For ScF3 (ReO3 type), we look for the pressure at which the band gap comes to 6.33 eV, within 0.03 eV. Each run is a calculation with PBEsol in the unnamed plane-wave code. Calculations are available only at the following settings: -2, -1, 0, 1.5, 3, 5, 7.5 and 10 GPa.

We start at 10 GPa and obtain 6.70 eV.

Since the first run already sat at one end of the range of settings and its value was too high, the remaining candidates all lie on one side of it. Of these, 7.5 GPa comes next, and it gives 6.60 eV.

The last step went the right way but not far enough, so the next run is at 5 GPa, further on. It gives 6.50 eV.

The direction was right, but the step was too small. A run further on, at 3 GPa, gives 6.41 eV.

Taking the last two runs and joining them with a straight line, we expect the target at roughly 1.2 GPa. The closest available setting, 1.5 GPa, gives 6.34 eV.

The search therefore ends after five runs, since the result is within the tolerance.